Using the unnamed code with r2SCAN, we change the share of S replaced by Se for LiGaS2 (I-42d) until its formation energy lies within 0.0080 eV/atom of -1.0927 eV/atom. No setting other than 0, 25, 50, 75 and 100 % can be run.

We start at 0 % and obtain -1.2140 eV/atom. An extreme setting was tried first. Its result falls short of the target, which leaves settings on one side only. Next: 25 %, with -1.1718 eV/atom. A straight line through the last two runs reaches the target near 72 %. The nearest available setting is 75 %, which gives -1.0949 eV/atom. The result is close enough to -1.0927 eV/atom, and the search ends here.